## The minimum direct gap of crystals of space group Cm and the search for a target value

The aim is to find which of 15 crystals of space group Cm has a minimum direct gap of 2.4 eV, within 0.1 eV. The minimum direct gap is calculated for one candidate at a time, with HSE06 in the unnamed plane-wave code. Before these calculations, all structures were relaxed with PBE.

The table below gives the known mean atomic mass for every candidate.

| candidate | mean atomic mass (u) |
|---|---|
| MgZnO2 | 30.4 |
| HfTiO4 | 48.4 |
| LaScTa2Se8 | 98.1 |
| ScGaO3 | 32.5 |
| ZnSnBi2O6 | 69.8 |
| LaScTa2O8 | 56.1 |
| Ag4GeCS6 | 59.0 |
| MgCd3O4 | 53.2 |
| Y2TaAsO8 | 46.8 |
| MgSn3O4 | 55.6 |
| Sc2GaInO6 | 37.0 |
| MgZn4CdO6 | 41.2 |
| GaInAsP | 72.6 |
| LaScTa2S8 | 66.9 |
| Zn5CdO6 | 44.6 |

Within crystals of space group Cm, earlier results show a trend. Those whose mean atomic mass is higher mostly have a minimum direct gap that is smaller. This trend guides which candidate is taken next.

The first candidate is Zn5CdO6. Its minimum direct gap comes out as 2.0 eV.

Being below the target, this calls for a candidate with a lower mean atomic mass. Sc2GaInO6, at 37.0 u, gives 4.7 eV.

A straight line through the last two results puts the target at a mean atomic mass of about 43.5 u. Of the crystals left, MgZn4CdO6 comes nearest (41.2 u) and gives 2.4 eV.

The result meets the target of 2.4 eV within the tolerance. This crystal is the one sought, and the search ends after three runs.